# Density of TaGeSnC (Pmm2) as a function of pressure

Using VASP with PBE, we search for the pressure that brings the density of TaGeSnC (Pmm2) to 9.5 g/cm³ within 0.1 g/cm³. The accessible settings are restricted to 0, 5, 10, 15 and 20 GPa.

The run at 0 GPa returns 8.0 g/cm³. Because pressure raises the density, a value that is too low points to 5 GPa. It gives 8.4 g/cm³. The linear estimate is about 18.7 GPa. Its nearest available setting, 20 GPa, returns 9.4 g/cm³. This is within tolerance, and the search ends.